Using VASP 6.6.1 with PBE, we search for the strain along [0001] under uniaxial stress at which the minimum optical phonon frequency of ZrHfN2 (P-6m2) equals 145 cm⁻¹ within 1 cm⁻¹. The set of available settings is limited to 0, +1.2, +2.4 and +3.6 %.

At 0 %, the first calculation gives 158 cm⁻¹. At the extreme setting the value is too high. With no setting further out to try, the search has to continue on the opposite side, and +2.4 % is the next candidate. Its result is 150 cm⁻¹.

From a straight line through the two most recent points, the target lies near +3.9 %. At +3.6 %, the nearest available setting, the result is 145 cm⁻¹. This result is close enough to the target, so no further runs are needed.